Question: at which biaxial strain in the (0001) plane does the band gap of AlGaIn2O6 (P-6m2) reach 3.95 eV, within 0.01 eV? Answered by calculations with PBE0@PBE in GPAW. Before these calculations, each structure was relaxed with PBE. Settings that can be run are limited to -2.25, -1.5, -0.75 and 0 %.

First run at −1.5 %: 4.02 eV. Result too high, direction unknown from one point. Run at −2.25 % gives 4.09 eV. A straight line through the last two runs reaches the target at about −0.75 %. Nearest available setting −0.75 %: 3.95 eV. That meets the target 3.95 eV within tolerance. Search stopped after three runs.